The aim is to establish, by PBE calculations in SIESTA, the biaxial strain in the (111) plane at which the density of ScAl (CsCl type) equals 2.903 g/cm³ to within 0.010 g/cm³. Calculations can only be run at the following settings: 0, +1.5, +3 and +4.5 %.

We began at 0 %, which gives 3.060 g/cm³. It is known that stretching a crystal usually lowers its density. As the present value is too high, the next run uses +1.5 %, which returns 2.977 g/cm³. A straight line through the last two runs suggests +2.8 %. The nearest setting that can be used is +3 %, giving 2.899 g/cm³. That is close enough to the target, and the search stops at this point.